Which of the 9 crystals of two elements has a volume per atom of 15.98 Å³? A result within 0.50 Å³ is accepted, and the volume per atom is obtained for each candidate separately from MACE-MPA-0 calculations in MACE.

The search is guided by the mean atomic mass, which is known for each candidate and given in the table below.

<table>
<tr><th>candidate</th><th>structure</th><th>mean atomic mass (u)</th></tr>
<tr><td>ReW3</td><td>P4_2/mmc</td><td>184</td></tr>
<tr><td>ScNb</td><td>P-6m2</td><td>69</td></tr>
<tr><td>Ru2P</td><td>antifluorite</td><td>78</td></tr>
<tr><td>Si3N4</td><td>P6_3/m</td><td>20</td></tr>
<tr><td>LaAs</td><td>rock salt</td><td>107</td></tr>
<tr><td>NaCd3</td><td>Fm-3m</td><td>90</td></tr>
<tr><td>V13Cu3</td><td>P4/mmm</td><td>53</td></tr>
<tr><td>Ti2Mo3</td><td>C2/m</td><td>77</td></tr>
<tr><td>Al2O3</td><td>Pbcn</td><td>20</td></tr>
</table>

Earlier results for crystals of two elements show a tendency for a higher mean atomic mass to go with a larger volume per atom, and this tendency guides the search. For Al2O3, taken first, the volume per atom comes out as 8.54 Å³. This is too low, so a crystal with a higher mean atomic mass is taken next: Ti2Mo3, whose mean atomic mass is 77 u. It gives 15.85 Å³. Since the target of 15.98 Å³ is met within the tolerance, this crystal is taken as the answer.